We want to find the biaxial strain in the (111) plane at which the mean nearest-neighbour distance of CsH (CsCl type) reaches 3.1638 Å, within 0.0030 Å. To answer this, we run calculations with PBEsol in VASP. For this question, the available settings are 0, +1, +2 and +3 %, and we cannot compute any values in between.

We start at 0 % and obtain 3.2305 Å. I start at one end of the range, and the result is too high. This leaves settings on one side only. With +2 %, the value becomes 3.1843 Å.

The last two runs suggest, by a straight line, that the target lies at about +2.9 %. We therefore run at +3 %, the closest available choice, and get 3.1656 Å. This meets the target of 3.1638 Å within the tolerance, and the search finishes after three runs.